The aim is to establish, by PBEsol calculations in the unnamed code, the strain along [100] under uniaxial stress at which the density of HfMn3Fe3Ge6 (P2) equals 9.14 g/cm³ to within 0.01 g/cm³. Runs are limited to -2, -1, 0, +1 and +2 %, and no intermediate settings are available.

The first run, at -2 %, gives 9.25 g/cm³. With the current result too high, the search moves to -1 %, because stretching a crystal usually lowers its density. The new value is 9.19 g/cm³. Drawing a straight line through the two most recent results puts the target near -0.2 %. At 0 %, the closest available setting, the result is 9.14 g/cm³. The value falls within tolerance, which concludes the search after three runs.

For reference, all runs are tabulated below in chronological order.

| strain (%) | density (g/cm³) |
|---|---|
| -2 | 9.25 |
| -1 | 9.19 |
| 0 | 9.14 |